Searching crystals that contain aluminium for a given effective electron mass

Among 10 crystals that contain aluminium, I searched for an effective electron mass of 0.09 mₑ within 0.01 mₑ, running PBEsol in VASP 6.6.1 for one candidate at a time.

For reference, here is the minimum direct gap of every candidate, taken from earlier calculations:

```
candidate    structure  minimum direct gap (eV)
Y6AlGaN8          P3m1                    1.099
SrAl2C2          P-3m1                    1.294
Al3InO6             R3                    3.765
Al2Ga2SbAs3       Fmm2                    0.651
GaAl3N4             Pm                    3.449
AlHO2             Pnma                    5.947
Al3InN4             Pm                    2.073
Al2GaInSb4        Pmm2                    0.494
AlIn3SbP3         Pmm2                    0.444
Al7InN8           P3m1                    1.416
```

For crystals that contain aluminium, previous results show a trend: larger minimum direct gap, mostly larger effective electron mass. The choice of candidates follows it. The first run, for AlIn3SbP3, gives 0.05 mₑ. Too low. Moving to a larger minimum direct gap, I ran Y6AlGaN8 (minimum direct gap 1.099 eV) and got 0.38 mₑ. From a straight-line estimate the target should lie at a minimum direct gap of about 0.523 eV. Next is Al2GaInSb4 (0.494 eV), giving 0.12 mₑ. Nothing found. Going by the data collected and the rule the search follows, the window for minimum direct gap is 0.444 eV to 0.494 eV, and no remaining candidate sits inside it. The nearest value came from Al2GaInSb4: 0.12 mₑ.